Out of 11 crystals that contain titanium, one with a Young's modulus of 141.92 GPa is sought, within 9.00 GPa. Each candidate is calculated in turn with PET-OMAD-S in UPET 0.3.1. Known values of the formation energy, from earlier calculations, are listed for each candidate below.

```
candidate   structure  formation energy (eV/atom)
LiTi2N3          Cmcm                     -1.4993
Hf2TiSi6         C222                     -0.5937
ZrTi3Ge2         I4mm                     -0.7284
Ti5Pt3Si8          Pm                     -0.6802
TiMoSiGe         P3m1                     -0.3714
TiV2B6           R-3m                     -0.9041
HfTi2TaN4        P3m1                     -1.7403
TiTaAl2Ru4       R-3m                     -0.7548
TiCu6Mo          Pmm2                      0.0885
TiNbMo2          Cmmm                     -0.0743
TiAlIrRu        F-43m                     -0.9611
```

Earlier results for crystals that contain titanium show that those with a higher formation energy mostly have a lower Young's modulus. This guides the choice of the next candidate. For a start, TiMoSiGe is taken. Its Young's modulus is 174.24 GPa. Since the value is too high, TiNbMo2 is chosen next for its higher formation energy, -0.0743 eV/atom. It gives 132.98 GPa. The result meets the target value 141.92 GPa. This crystal is the one sought, found after two runs.